The minimum direct gap of LiCdPO4 (I-4) as a function of biaxial strain in the (110) plane: locating a target value

We look for the biaxial strain in the (110) plane that brings the minimum direct gap of LiCdPO4 (I-4) to 4.270 eV, allowing a tolerance of 0.002 eV. The calculations use r2SCAN in VASP. Note for reference: the atomic positions and cells were relaxed with PBE before these calculations were run. Calculations are available only at -1.6, -0.8, 0, +0.8 and +1.6 %, so the answer has to be one of these settings.

A first calculation at 0 % yields 4.263 eV.

The value is below the target. With only one point we cannot tell the direction, so we try −0.8 % as well, which gives 4.270 eV.

We have thus reached 4.270 eV within the tolerance, and the search finishes here.